Calculations with r2SCAN+rVV10 in VASP are used to search 11 crystals that contain tin. The target is an effective electron mass of 0.22 mₑ, with a tolerance of 0.02 mₑ. One candidate is calculated at a time. Before these calculations, all structures were relaxed with PBEsol. For each candidate, the minimum direct gap has already been calculated. We collect these values here.

```json
[
  {"candidate": "Si2SnPbO8", "structure": "Pmmm", "minimum direct gap (eV)": 1.43},
  {"candidate": "HfSi2SnO8", "structure": "Pmmm", "minimum direct gap (eV)": 2.62},
  {"candidate": "Sr2SnO4", "structure": "I4/mmm", "minimum direct gap (eV)": 3.98},
  {"candidate": "Ca2TiSnO6", "structure": "I4/m", "minimum direct gap (eV)": 3.65},
  {"candidate": "HfSnPb2O6", "structure": "P4/mmm", "minimum direct gap (eV)": 2.95},
  {"candidate": "ZrSnS4", "structure": "I-4", "minimum direct gap (eV)": 1.90},
  {"candidate": "SiGe2SnO8", "structure": "C2/m", "minimum direct gap (eV)": 2.54},
  {"candidate": "HfSiSn2O8", "structure": "Cmm2", "minimum direct gap (eV)": 2.66},
  {"candidate": "Si3Ge4Sn3", "structure": "Cm", "minimum direct gap (eV)": 0.47},
  {"candidate": "Si2GeSnO8", "structure": "Pmmm", "minimum direct gap (eV)": 3.08},
  {"candidate": "Si3SnO8", "structure": "C2", "minimum direct gap (eV)": 4.14}
]
```

Earlier results for crystals that contain tin show a pattern. Those with a larger minimum direct gap mostly have a larger effective electron mass. This guides the choice of candidates.

A first calculation, for Si3SnO8, gives an effective electron mass of 0.71 mₑ. Too high. We move to a smaller minimum direct gap and select Si2SnPbO8, with 1.43 eV. There the value is 0.25 mₑ. This is too high. The next candidate should have a smaller minimum direct gap. We take Si3Ge4Sn3, with a minimum direct gap of 0.47 eV. It gives 0.14 mₑ. This search closes without a result after three runs. Its guiding rule and the values found so far point to a minimum direct gap above 0.47 eV and below 1.43 eV. No candidate left untried lies in that window. The best approach was 0.25 mₑ, for Si2SnPbO8.